Among 11 crystals that contain sodium, we want one with a band gap of 2.41 eV, give or take 0.10 eV. The calculations use HSE06@PBE in GPAW 26.7.0 and treat one candidate per run. Before these calculations, the structures had been relaxed with r2SCAN.

For every candidate, the mean atomic mass is known beforehand and given below.

```
candidate          structure  mean atomic mass (u)
NaNbO3                   R3c                  32.8
KNaNbBiO6              F-43m                  46.0
NaTaO3                  Amm2                  50.4
Na2HfZnO4               C2/m                  44.2
NaSbO3                  Pnma                  38.5
NaLiTa2Se6              Amm2                  86.6
NaMgF3      cubic perovskite                  20.9
NaCdBO3                 C2/c                  32.4
NaN3                    R-3m                  16.3
NaSbO2                  C2/c                  44.2
Na3Sb               P6_3/mmc                  47.7
```

Earlier results for crystals that contain sodium show that those with a higher mean atomic mass mostly have a smaller band gap. This guides which candidate to try next. For the first candidate, NaSbO3, the calculation gives 2.99 eV. Too high, so we choose a higher mean atomic mass. The next candidate is Na2HfZnO4 (44.2 u), which gives 4.76 eV. The result for Na2HfZnO4 does not follow the rule of thumb and moves away from the target. We keep in mind that the mean atomic mass is not the only factor and go on. Since the value is too high, we pick Na3Sb, whose mean atomic mass is higher at 47.7 u. The calculation gives 1.01 eV. That is too low, so the next candidate has a lower mean atomic mass: KNaNbBiO6, with 46.0 u. It gives 2.43 eV. Since this matches 2.41 eV within the tolerance, the search ends with this crystal.